Among 12 crystals of space group P-6, the one with a density of 6.569 g/cm³, within 0.500 g/cm³, is sought. The density is calculated with PBEsol in VASP 6.6.1 for one candidate at a time. The mean atomic mass of each candidate is already known and is listed in the following table.

| candidate | mean atomic mass (u) |
|---|---|
| V3Al3N8 | 25 |
| TaIr6SiGe | 159 |
| Pt6Si2Ge | 144 |
| Pd6Si2Ge | 85 |
| Ca3Ag3BiP2 | 79 |
| TiTaNbN3 | 61 |
| LaYBr6 | 88 |
| Ni6Si2Ge | 53 |
| TaAlN2 | 59 |
| Hf3Fe3GePb2 | 132 |
| NbV2N3 | 39 |
| Si3C3N8 | 17 |

For crystals of space group P-6, it is known from earlier results that a higher mean atomic mass is mostly accompanied by a higher density. This trend is used to select the next candidate. The calculation of Hf3Fe3GePb2 is carried out first and gives 12.605 g/cm³. The last result exceeds the target. A candidate with a lower mean atomic mass is therefore calculated: Ca3Ag3BiP2 (79 u), which yields 6.223 g/cm³. The target is thereby met within the tolerance, and this crystal is taken as the one looked for.